The aim is to find the biaxial strain in the (001) plane at which MgMoPb2O6 (I4/m) has a density of 8.29 g/cm³, to within 0.01 g/cm³. Each run uses PET-OMat-S in UPET. The accessible settings are limited to -3, -2, -1 and 0 %.

The first run, at 0 %, gives 8.07 g/cm³. The current result is too low, and stretching a crystal usually lowers its density. This points to -2 % as the next setting. The run there gives 8.21 g/cm³. A linear estimate from the last two results puts the target near -3.1 %. The closest setting available, -3 %, gives 8.28 g/cm³. With the target at 8.29 g/cm³, the result falls within the tolerance. The search therefore stops.